## Pressure required for a target density of SiGeO4 (P-6m2)

Calculations with PBEsol in GPAW 26.7.0 determine the pressure at which the density of SiGeO4 (P-6m2) comes to 2.394 g/cm³, within 0.006 g/cm³. Settings other than 0, 2, 4 and 8 GPa are not available.

First run: 0 GPa, with 2.358 g/cm³. Because pressure raises the density, a value that is too low calls for a move to 2 GPa. That setting gives 2.392 g/cm³. The target 2.394 g/cm³ is met within the tolerance, which ends the search after two runs.